Which strain along [110] under uniaxial stress gives GaAlN2 (P4/mmm) a volume per atom of 9.121 Å³, to a tolerance of 0.005 Å³? Runs with PET-OMat-S in UPET settle the question. Calculations are available at the following settings only: -1.5, -0.75, 0, +0.75 and +1.5 %.

The search begins at 0 %, which gives 9.097 Å³.
The search has so far produced a value that is too low. Because stretching a crystal usually gives it more volume, it proceeds to +0.75 %, where the result is 9.124 Å³.
This falls within the tolerance of the target, so the search ends.
Exactly 9.121 Å³ would correspond, on interpolation between the runs, to about +0.667 %.